Matching a minimum optical phonon frequency specification within crystals of space group Pmm2

To find which of 10 crystals of space group Pmm2 reaches a minimum optical phonon frequency of 104.2 cm⁻¹ (within 6.0 cm⁻¹), candidates were run one by one with PET-OMat-S in UPET 0.3.1. Known values of the bulk modulus, from earlier calculations, are as follows.

\begin{tabular}{lr}
\hline
candidate & bulk modulus (GPa) \\
\hline
CoNi2Cu6Pt3 & 172.60 \\
Cu3Ag3GeSn & 89.15 \\
VWC2 & 337.09 \\
Cu3Ag3Bi2 & 74.23 \\
Ta2NbVN4 & 329.09 \\
FeCuAuPt & 161.68 \\
Nb2V3Mo3 & 200.27 \\
CaMgAsCl & 36.20 \\
TaNbIrRu5 & 262.03 \\
CuPdSnBi & 78.15 \\
\hline
\end{tabular}

Guided by earlier results for crystals of space group Pmm2, where a higher bulk modulus mostly came with a higher minimum optical phonon frequency, the search picks candidates accordingly.

Starting with Cu3Ag3GeSn gives a minimum optical phonon frequency of 39.7 cm⁻¹.

The value is below target. A higher bulk modulus should help, so Nb2V3Mo3 (bulk modulus 200.27 GPa) was run next and gives 90.8 cm⁻¹.

From the last two results, a linear estimate calls for a bulk modulus of roughly 229.41 GPa. Next is TaNbIrRu5, with 262.03 GPa, returning 102.1 cm⁻¹.

That matches the target of 104.2 cm⁻¹, and the search ends after three runs.